We want to find, among 12 films that contain indium, one with an ionisation energy of 5.06 eV give or take 0.03 eV. Each candidate is calculated in turn using CP2K with LDA. The structures used here were relaxed beforehand with PBEsol.

The table below lists the band gap of each candidate, taken from earlier calculations.

```
candidate           crystal structure                     film  band gap (eV)
AlIn4Sb2P3(11-20)                 R3m                    4.3 Å           1.56
La2ScInO6(010)                 P2_1/c                   11.3 Å           2.67
ScAl2InO6(010)                 P2_1/c                    7.7 Å           2.27
InBP2(11-20)                      R3m                    3.6 Å           1.14
InTlTe2(101)                   I4/mcm                    5.4 Å           0.82
AlGa2InSb4(11-20)                P3m1                    4.4 Å           1.34
ScGa2InN4(010)                      –  12 Å, Sc at the surface           1.01
Ga4InAs2P3(010)                    Cm                    5.9 Å           0.27
Ga2In3As2P3(11-20)                R3m                    8.2 Å           1.12
Al3In2As5(11-20)                  R3m                    4.1 Å           1.73
GaInSbP(11-20)                   P3m1                    4.2 Å           1.56
Ga3In2As3P2(010)                 Imm2                    4.1 Å           1.08
```

Among films that contain indium, a larger band gap has mostly gone with a higher ionisation energy in earlier results, and the search uses this to choose candidates.

We start with Al3In2As5(11-20), which gives 5.52 eV.

The result is above the target. Next is InBP2(11-20), whose band gap is smaller at 1.14 eV, and it comes out at 5.56 eV.

The result for InBP2(11-20) moved away from the target, against the rule of thumb, so band gap is clearly not the only thing that matters. We need to come down, so we try InTlTe2(101), whose band gap of 0.82 eV is smaller. The calculation gives 5.06 eV.

That matches 5.06 eV within the tolerance, so this crystal is the one, found after three runs.